We search 13 crystals that contain tantalum for a crystal whose maximum zone-centre phonon frequency without LO shift is 403.5 cm⁻¹ to within 20.0 cm⁻¹. Each candidate is calculated separately with PBE, using VASP 6.6.1.

From earlier calculations we already know the mean nearest-neighbour distance of every candidate, as the following table shows.

```
candidate              mean nearest-neighbour distance (Å)
TaRuO4 (Cmmm)                                        2.011
YTaO4 (P2_1/c)                                       2.027
Li2TaCo3O8 (R-3m)                                    1.932
TaRu (CsCl type)                                     2.749
TaFeSb (half-Heusler)                                2.578
ScTaO4 (I4_1/a)                                      1.952
LiTaS3 (R3c)                                         2.383
ScTaO4 (I-4m2)                                       2.006
Sr2ScTaO6 (C2/m)                                     2.123
TaGa (Cmmm)                                          2.775
Ta2NbCo9 (P4/mmm)                                    2.567
TaNb3Sb4 (Pmm2)                                      2.805
TaNbP2 (Imm2)                                        2.542
```

We can use a trend from earlier results for crystals that contain tantalum: those with a larger mean nearest-neighbour distance mostly show a lower maximum zone-centre phonon frequency without LO shift. TaNb3Sb4 is the first candidate. Its result is 228.6 cm⁻¹. Because the last result is too low, the next choice is TaFeSb, a crystal with a smaller mean nearest-neighbour distance (2.578 Å). It gives 266.5 cm⁻¹. The value is too low. LiTaS3, whose mean nearest-neighbour distance is smaller at 2.383 Å, comes next and gives 447.9 cm⁻¹. This is too high, so we move to a crystal with a larger mean nearest-neighbour distance: TaNbP2, with 2.542 Å. It gives 389.8 cm⁻¹. This crystal meets the target within the tolerance, and no further candidates need to be checked.